### Finding the biaxial strain in the (0001) plane that gives Al5GaIn2N8 (P3m1) its wanted minimum direct gap

The task: find the biaxial strain in the (0001) plane that gives Al5GaIn2N8 (P3m1) a minimum direct gap of 2.05 eV, within 0.01 eV. We use HSE06@PBE in GPAW 26.7.0. Before these calculations, the crystal structures were relaxed with PBE. The available runs use -1.6, -0.8, 0, +0.8 and +1.6 %, and nothing lies in between.

Starting at 0 %, we find 2.01 eV.

Too low, and with only one run we cannot yet choose a direction. At -0.8 %, the second run yields 1.97 eV.

The last two runs, joined by a straight line, point to about +0.80 %. At +0.8 %, the nearest available setting, we find 2.05 eV.

This lies within the tolerance, so the search stops after three runs.

The following table collects all the runs from this section in the order of calculation.

| strain (%) | minimum direct gap (eV) |
|---|---|
| 0 | 2.01 |
| -0.8 | 1.97 |
| 0.8 | 2.05 |